A search over the strain along [001] under uniaxial stress for a desired volume per atom in Ni8BiSbAs6 (Fmm2)

For Ni8BiSbAs6 (Fmm2), the strain along [001] under uniaxial stress is to be found at which the volume per atom equals 15.74 Å³ within 0.01 Å³. To this end, a series of calculations is performed in VASP with PBE. Runs were possible at -3, -1.5, 0, +1.5 and +3 % only, and the discussion below is confined to these settings.

The first calculation, at 0 %, gives 15.63 Å³. At +1.5 %, the calculation gives 15.70 Å³. This setting was selected because the preceding value was too low and because stretching a crystal usually gives it more volume.

Drawing a straight line through the two most recent results, the target would be met at approximately +2.4 %. The calculation is therefore made at +3 %, the nearest available setting, and gives 15.77 Å³. The results for the adjacent settings +1.5 % and +3 % bracket the target of 15.74 Å³, and no setting lies between them. Since neither result is within the tolerance, the search concludes without success. The best available setting is +3 %, which gives 15.77 Å³, while linear interpolation places the target at about +2.4 %.

All calculations discussed in this section are summarised below in chronological order.

| strain (%) | volume per atom (Å³) |
|---|---|
| 0 | 15.63 |
| 1.5 | 15.70 |
| 3 | 15.77 |